It was to be found which of 8 crystals of space group Imm2 reaches a mean nearest-neighbour distance of 2.48 Å, within 0.02 Å. For this, the candidates were calculated one at a time with PBE+D3(BJ), using VASP. Below, each candidate is given with its mean atomic mass, which was known in advance.

```
candidate  mean atomic mass (u)
Nb3WS8                    59.92
TaWTeSe3                 121.55
B4SbN3                    25.88
Ta3WS8                    81.93
GeSb2O5                   49.52
Hf3WS8                    81.32
V3WS8                     49.43
NbMo3Se8                  84.38
```

In the search, use was made of earlier results for crystals of space group Imm2, which show that a larger mean nearest-neighbour distance is mostly found together with a higher mean atomic mass. The first calculation was done for B4SbN3 and gave a mean nearest-neighbour distance of 1.49 Å. To bring the result up, NbMo3Se8 was taken next, as its mean atomic mass of 84.38 u is higher. It gave 2.54 Å. A straight line through the last two results puts the target at a mean atomic mass of about 81.04 u. Of the candidates left, Hf3WS8 comes nearest (81.32 u), and it gave 2.47 Å. The target of 2.48 Å is met within the tolerance, so this crystal is the one that was sought.